## La2MoSbSe2 (P-4m2): the pressure that gives a wanted lattice parameter a

We searched for the pressure that brings the lattice parameter a of La2MoSbSe2 (P-4m2) to 4.1327 Å within 0.0020 Å, using PET-OMat-S in UPET. No setting other than 0, 1, 2 and 3 GPa can be run.

The first run, at 0 GPa, gives 4.1476 Å. 1 GPa is run next, because the value is too high and pressure usually shortens the lattice parameters. It gives 4.1334 Å. That is within tolerance, so no further run is needed. The search took two runs.